## Screening crystals of space group P-3m1 for a target minimum direct gap

One candidate at a time, the minimum direct gap of 9 crystals of space group P-3m1 is calculated with vdW-DF-cx in SIESTA until one comes to 0.15 eV within 0.03 eV. The geometries used were relaxed with rev-vdW-DF2 in advance. The table gives the known mean atomic mass for every candidate.

```
candidate  mean atomic mass (u)
Sc4GeTe7                  95.47
Ga2Cd2O5                  49.36
Sc2Ge2S5                  43.94
Y2Ge2Te5                 106.79
Sc2Ge2Te5                 97.02
Sc2Ge2Se5                 70.00
Ge2Sb2Te5                114.09
GeSb4Te7                 121.07
GeBi4Te7                 150.15
```

For crystals of space group P-3m1, earlier data link a higher mean atomic mass to a smaller minimum direct gap in most cases, and this steers the selection. The first candidate is Ge2Sb2Te5, with a minimum direct gap of 0.23 eV. The last result is too high, so a crystal with a higher mean atomic mass comes next: GeSb4Te7, at 121.07 u. It gives 0.15 eV. The search ends with GeSb4Te7: 0.15 eV, within tolerance, after two runs.